Target: a minimum direct gap of 1.28 eV within 0.10 eV, among 9 crystals that contain tungsten. Each candidate is calculated in turn with HSE06@PBE in GPAW 26.7.0. Geometries come from a prior relaxation with rVV10.

Already known for all candidates is the mean atomic mass:

\begin{tabular}{lr}
\hline
candidate & mean atomic mass (u) \\
\hline
WMo3O12 (Pm) & 41 \\
ZnWO4 (P2/c) & 52 \\
WMoSe4 (P-6m2) & 99 \\
W2SeS3 (P3m1) & 90 \\
WMo3S12 (Pm) & 54 \\
W2TeS3 (P3m1) & 99 \\
WMoS4 (P-3m1) & 68 \\
WMo3Te8 (Pmm2) & 124 \\
WMoTe4 (Pmmn) & 132 \\
\hline
\end{tabular}

The choice is guided by earlier results for crystals that contain tungsten: where the mean atomic mass is higher, the minimum direct gap is mostly smaller. The first candidate is WMo3O12, with a minimum direct gap of 3.94 eV. This is too high, so a crystal with a higher mean atomic mass comes next: WMo3Te8, with 124 u. It gives 1.27 eV. This crystal meets the target 1.28 eV within the tolerance and ends the search after two runs.